To find which of 15 crystals that contain zinc has a band gap of 0.621 eV within 0.060 eV, I calculated the candidates one by one with LDA in Quantum ESPRESSO. Earlier calculations provide the mean nearest-neighbour distance for each candidate, as listed in the following table.

```
candidate   structure  mean nearest-neighbour distance (Å)
ZnHg2Te3        I-4m2                                2.705
CaZn5          P6/mmm                                2.608
ZnO          P4_2/mnm                                1.914
Zn2AsHO5          P-1                                1.610
Zn3CdO4         P-4m2                                1.976
Sc4ZnPt          C2/m                                2.772
Hf4ZnPt          C2/m                                2.816
ZnAlCdAgS4        I-4                                2.312
Na2Zn3Te4       P-43m                                2.730
ZnCdTe2          P3m1                                2.651
BaZn        CsCl type                                3.385
ZnTe        NiAs type                                2.808
NaLiZn3Te4      F-43m                                2.635
ZnCdSe2          P3m1                                2.460
ZnCd2Te2S        Imm2                                2.570
```

For crystals that contain zinc, earlier calculations show that the band gap mostly falls as the mean nearest-neighbour distance rises: a larger mean nearest-neighbour distance usually comes with a smaller band gap. This guided my choice.

The first candidate is Sc4ZnPt, whose band gap comes out as 0.000 eV. Since the result falls short of the target, the next candidate has a smaller mean nearest-neighbour distance. I took ZnAlCdAgS4 (2.312 Å) and obtained 1.480 eV. A straight line through the last two results puts the target at a mean nearest-neighbour distance of about 2.579 Å. Of the remaining candidates, ZnCd2Te2S comes nearest (2.570 Å), and it gives 0.471 eV. Linearly, the last two results suggest a mean nearest-neighbour distance of roughly 2.532 Å. The nearest remaining candidate, ZnCdSe2 (2.460 Å), gives 0.587 eV. With this result, the crystal meets the target value 0.621 eV, and no further candidates were needed.